This section determines the share of Li replaced by Na for which Li2O (antifluorite) attains a volume per atom of 8.8 Å³, to within 0.4 Å³, using PBEsol calculations in VASP. Runs can be carried out only at 0, 25, 50, 87.5 and 100 %, so the answer has to be found among these settings.

The initial run is made at 100 % and gives 14.1 Å³. The search began at one of the two extreme settings, and the value obtained there was too high. This leaves only the settings on a single side as options, and 50 % was run next. It gave 11.4 Å³. Drawing a straight line through the last two runs places the target near 2 %. The closest setting that can be used is 0 %, and there the result is 8.0 Å³. With the target somewhere between the values at 0 % and 50 %, the search continues at 25 %, where the result is 9.9 Å³. The target of 8.8 Å³ lies between the results for 0 % and 25 %, which are neighbouring settings, yet neither result falls within the tolerance. The closest is 0 %, with 8.0 Å³. A straight line between the two results reaches the target at about 11 %.

All runs described in this section appear in the following table, listed in the sequence in which they were made.

| share replaced (%) | volume per atom (Å³) |
|---|---|
| 100 | 14.1 |
| 50 | 11.4 |
| 0 | 8.0 |
| 25 | 9.9 |